## Biaxial strain in the (111) plane as a control parameter for the density of Si3N4 (I-43d)

This section determines the biaxial strain in the (111) plane at which the density of Si3N4 (I-43d) equals 3.583 g/cm³ to within 0.020 g/cm³, using MACE-MPA-0 calculations in MACE. Calculations can be carried out only at -3, -1.5, 0, +1.5 and +3 %.

At 0 %, the first calculation yields 3.413 g/cm³.
The current value is too low. It is known that stretching a crystal usually lowers its density. The search therefore moves to -1.5 %, which yields 3.494 g/cm³.
Linear estimation from the last two results places the target near -3.1 %. The closest setting available is -3 %, where the value is 3.575 g/cm³.
The target, 3.583 g/cm³, is thus reached within the tolerance after three runs.

The table below lists every run from the preceding description, ordered by time of execution.

```
strain (%)  density (g/cm³)
0                     3.413
-1.5                  3.494
-3                    3.575
```